### Finding a crystal with a target Young's modulus among crystals of the NiAs type

The task is to pick, from 11 crystals of the NiAs type, a crystal whose Young's modulus is 107 GPa, within 10 GPa. The Young's modulus is computed with PET-MAD-S 1.6 in UPET 0.3.1, one candidate after another. For each candidate we already have the volume per atom from earlier calculations:

```json
[
  {"candidate": "TaC", "volume per atom (Å³)": 11.736},
  {"candidate": "NaBr", "volume per atom (Å³)": 27.058},
  {"candidate": "NbS", "volume per atom (Å³)": 15.665},
  {"candidate": "InAs", "volume per atom (Å³)": 23.309},
  {"candidate": "CdTe", "volume per atom (Å³)": 28.578},
  {"candidate": "InN", "volume per atom (Å³)": 12.939},
  {"candidate": "GaAs", "volume per atom (Å³)": 19.186},
  {"candidate": "AlP", "volume per atom (Å³)": 16.031},
  {"candidate": "AlAs", "volume per atom (Å³)": 18.215},
  {"candidate": "AlCu", "volume per atom (Å³)": 13.295},
  {"candidate": "NbP", "volume per atom (Å³)": 15.939}
]
```

In crystals of the NiAs type, the volume per atom and Young's modulus have tended to move in opposite directions in earlier results: a larger volume per atom mostly means a lower Young's modulus. That guides the search. I started with NbP, whose Young's modulus comes out as 277 GPa. The value is above the target. A crystal with a larger volume per atom is needed, so I took InAs (volume per atom of 23.309 Å³), and it gives 40 GPa. Too low, so the next choice is GaAs, whose volume per atom is smaller at 19.186 Å³. The result is 40 GPa. That falls short, so the next candidate is AlP, with a smaller volume per atom of 16.031 Å³. Its result is 113 GPa. So this is the one, and the search ends after four runs.